Goal: an ionisation energy of 5.6 eV, within 0.1 eV, among 12 films that contain tin. One candidate per run, calculated with PBE in VASP. The table lists the mean nearest-neighbour distance for each candidate, taken from earlier calculations.

| candidate | crystal structure | film | mean nearest-neighbour distance (Å) |
|---|---|---|---|
| Na4SnS4(001) | P-42_1c | 10.5 Å | 2.5944 |
| CdMoSnO6(11-20) | P312 | 5.3 Å | 1.8935 |
| ZnSnO3(001) | C2/m | 6.0 Å | 1.9566 |
| HfNiSn(110) | half-Heusler | 4.3 Å | 2.4949 |
| SnS2(001) | Fd-3m | 10.5 Å | 2.5479 |
| SnPbTe2(110) | P4/mmm | 16.2 Å | 3.1440 |
| Sr2ZrSnO6(100) | I4/m | 8.7 Å | 2.1319 |
| SrSnO3(001) | Pnma | 5.8 Å | 2.0962 |
| HfSnS4(110) | I4_1/a | 6.6 Å | 2.4535 |
| Sn3Te2Se(11-20) | P-3m1 | 4.5 Å | 2.8752 |
| Sr2TiSnO6(100) | I4/m | 8.5 Å | 2.0566 |
| La2SnS5(100) | Pbam | 11.9 Å | 2.6890 |

For films that contain tin, the ionisation energy is mostly lower where the mean nearest-neighbour distance is larger, according to earlier results. The next candidate is chosen on this basis.

Starting with CdMoSnO6(11-20), the result is 7.5 eV. Next, with a larger mean nearest-neighbour distance: Na4SnS4(001) (2.5944 Å), giving 5.9 eV. Linear estimate: mean nearest-neighbour distance of about 2.7258 Å. Nearest remaining candidate: La2SnS5(100) (2.6890 Å), giving 5.6 eV. This crystal is the match, found after three runs.